The question was which of 8 point defects in crystals that contain germanium has a maximum gap near the Fermi level of 2.0 eV, within 0.1 eV. We calculated the maximum gap near the Fermi level for one candidate at a time with PBEsol in Quantum ESPRESSO 7.5.

Values of distance to the site's neighbours for all candidates were available from earlier calculations:

```
candidate  crystal structure                                            defect  mean distance to neighbours (Å)
GeO2                P4_2/mnm  6.25% F, −1.6% biaxial strain in the (001) plane                           2.0488
Si3Ge3N8                  R3                         S-doped, cell of 28 atoms                           2.1951
SiGeO4                P2_1/c                                          16.7% In                           2.0612
Si3GeO8                 Cmmm                                          16.7% Sb                           2.0403
Ge3Sn3N8                 P-6                         S-doped, cell of 28 atoms                           2.4614
Si3Ge5Sn2                 C2                                             20% C                           2.0733
SiGe5N8                   Pm                                            10% Al                           1.8568
Zn2GeSnO6                 R3                        In-doped, cell of 40 atoms                           2.0753
```

For point defects in crystals that contain germanium, earlier results indicated that the maximum gap near the Fermi level is mostly smaller where the distance to the site's neighbours is larger. The choice was guided by this.

The search began with S-doped Ge3Sn3N8. Its maximum gap near the Fermi level was 0.3 eV. Since the result was too low, we chose In-doped Zn2GeSnO6, with a smaller distance to the site's neighbours (2.0753 Å). Its result was 1.2 eV. The result fell short of the target, so we went to SiGe5N8 with 10% Al, whose distance to the site's neighbours of 1.8568 Å is smaller. It gave 2.6 eV. The value was above the target. We moved to a larger distance to the site's neighbours and took Si3GeO8 with 16.7% Sb (2.0403 Å), which gave 2.0 eV. The result was within the tolerance, and the search ended with this crystal.